Which of 10 crystals that contain nitrogen has an electron mean free path at 300 K of 5.6 nm, within 0.2 nm? The electron mean free path at 300 K is calculated with PBEsol in the unnamed plane-wave code, one candidate at a time.

For each candidate, the Drude plasma energy is known from earlier work. The table collects these results.

```
candidate,Drude plasma energy (eV)
ZrNbCN (R3m),6.3
Ti2InN (R3m),3.2
Nb2MoN3 (P-6m2),4.0
Al2PN (R-3m),5.8
Ta2Nb2CN (P3m1),5.0
Ta2NbN3 (P-6),3.3
Ti2GaN (R3m),3.6
Ta2V2CN (P3m1),4.2
Ta2NbCN2 (Pm),3.6
HfNbN (P4/nmm),4.8
```

Among crystals that contain nitrogen, earlier results link a higher Drude plasma energy to a shorter electron mean free path at 300 K in most cases. This guides the search.

Ta2Nb2CN is calculated first. It gives 6.7 nm. Since the result is too high, Al2PN comes next. Its Drude plasma energy of 5.8 eV is higher. The calculation gives 5.6 nm. This is the crystal that was looked for. The search took two runs.